Setting the band gap of Bi2S3 (single layer) by adjusting the biaxial strain in its plane

The target is a band gap of 2.416 eV for Bi2S3 (single layer), with a tolerance of 0.020 eV, and the setting to be varied is the biaxial strain in its plane. The calculations are done with PBE0@PBE in GPAW 26.7.0. The crystal structures used here had been relaxed beforehand with r2SCAN. Only the settings -2, -1, 0, +1 and +2 % are available for the runs.

Starting at 0 %, the calculation returns 2.318 eV. This falls short of the target. To learn which way the setting has to go, a second run is made at +2 %, giving 2.143 eV.

The last two runs define a straight line that crosses the target at about -1.1 %. Of the available settings, -1 % is closest, and it yields 2.413 eV. This result lies close enough to the target, so no further runs are needed.

All runs described in this section appear in the following table, listed in the sequence in which they were made.

```
strain (%)  band gap (eV)
0                   2.318
2                   2.143
-1                  2.413
```